The task is to pick out, from 15 crystals of space group I-4m2, a crystal whose band gap is 1.892 eV within 0.200 eV. Candidates are run one after another with HSE06 in VASP 6.6.1. Structures were relaxed beforehand with PBEsol. The mean atomic mass of each candidate is already known:

| candidate | mean atomic mass (u) |
|---|---|
| HfGeO4 | 53 |
| Si4Ge5Sn | 59 |
| In3Sb2As | 110 |
| ZrGeO4 | 38 |
| HfSi2GeO8 | 36 |
| Cd2HgTe2Se | 127 |
| In5SbAs4 | 100 |
| Cd5Se2S3 | 82 |
| LaYP2O8 | 35 |
| Mg5SeS4 | 33 |
| AlIn2Sb2As | 96 |
| Hf2SiSnO8 | 53 |
| MgCd2Se3 | 81 |
| SiGe5 | 65 |
| TiGeO4 | 31 |

Guide for the search: among crystals of space group I-4m2, the mean atomic mass and the band gap have mostly moved in opposite directions in earlier results, a higher mean atomic mass going with a smaller band gap.

Began with Hf2SiSnO8 and got 5.348 eV. The value is too high, so the next pick has a higher mean atomic mass. AlIn2Sb2As, with 96 u, gives 0.801 eV. A straight line through the last two results puts the target at a mean atomic mass of about 86 u. Nearest of those left is Cd5Se2S3, at 82 u, and it gives 1.857 eV. Match found: this is the crystal that was looked for. Search closed.